### Locating a crystal with a given work function among films that contain germanium

Among 12 films that contain germanium, which one has a work function of 4.232 eV, to within 0.050 eV? Each candidate is calculated in turn with PBEsol, using CP2K 2026.2.

Earlier calculations give the mean nearest-neighbour distance of each candidate, as listed in the table below.

```
candidate,crystal structure,film,mean nearest-neighbour distance (Å)
YGe(010),Cmcm,5.4 Å,2.8787
PdGe(001),Pnma,6.3 Å,2.4936
LaYAl4Ge4(11-20),–,"8 Å, Y at the surface",2.6517
LaAl2Ge2(11-20),–,"8 Å, La at the surface",2.6576
Co2SiGe(001),P2_1,13.7 Å,2.2950
NiPdGe2(100),Pmn2_1,7.0 Å,2.3880
NiPdSiGe(110),Pmm2,9.3 Å,2.4072
LaNi2Ge2(100),I4/mmm,4.2 Å,2.4396
NiGe(001),Pnma,8.6 Å,2.3533
Cu3Ge(100),Pmmn,4.2 Å,2.5655
IrGeP(100),Pmn2_1,10.1 Å,2.3462
TiGe2(001),Fddd,4.4 Å,2.6013
```

In earlier results for films that contain germanium, crystals with a larger mean nearest-neighbour distance have usually had a smaller work function. The search makes use of this trend. The search begins with LaAl2Ge2(11-20), for which the result is 3.672 eV. The result is below the target, so we move to a crystal with a smaller mean nearest-neighbour distance. We choose PdGe(001) (2.4936 Å), which gives 4.146 eV. From a straight line through the two most recent results, we need a mean nearest-neighbour distance of about 2.4638 Å. LaNi2Ge2(100), with 2.4396 Å, is the closest of the remaining candidates and gives 3.756 eV. Contrary to the rule of thumb, LaNi2Ge2(100) takes us further from the target. Clearly the mean nearest-neighbour distance does not decide everything, but we carry on. To bring the value up, we pick a crystal with a smaller mean nearest-neighbour distance: Co2SiGe(001), at 2.2950 Å. This gives 4.279 eV. That is within the tolerance, so the search ends here after four runs.